For Hf2TiN3 (Immm), the aim is to locate the biaxial strain in the (001) plane at which the in-plane stress equals 4.60 GPa within 0.80 GPa. The runs below were done with PBE in VASP. Calculations for this entry are available only at -1.6, -0.8, +0.8 and +1.6 %.

The first run, at −0.8 %, gives −4.32 GPa. So far the result is too low. It is known that more stretching needs more tensile stress, so +0.8 % is the natural next step, and it gives 4.12 GPa. The search ends here, since 4.12 GPa at +0.8 % is within the tolerance. It took two runs.